### Band gap of Cs2Sn2I3Br3 (Pmmm) as a function of biaxial strain in the (001) plane

This search finds the biaxial strain in the (001) plane that brings the band gap of Cs2Sn2I3Br3 (Pmmm) to 0.20 eV, with a tolerance of 0.02 eV. All runs were done with PBE in VASP 6.6.1. Only the settings -1.5, -0.75, 0, +0.75 and +1.5 % can be used here, so any value in between has to be judged from these runs.

Starting at 0 %, we obtain 0.42 eV. That is too high, and a single run does not tell us which way to move. A second run at +1.5 % gives 0.57 eV. A linear estimate from the last two runs puts the target near −2.20 %. We run at −1.5 %, the closest available setting, and get 0.21 eV. This is acceptably close to the target of 0.20 eV, so the search is complete.